This section finds the thickness of a film with (0001) faces that gives Ga2Se3 (P6_122) an ionisation energy of 6.23 eV. The tolerance is 0.01 eV. HSE06@PBE calculations in GPAW are used. Before these calculations, all structures had been relaxed with PBEsol. Only the settings 6.4, 9.6, 12.8 and 16 Å can be used.

The search begins at 12.8 Å, which gives 6.34 eV. This is too high. One run does not show which way to go, so a second run is made at 6.4 Å. It gives 6.24 eV. This value is within the tolerance of the target. The search took two runs in total.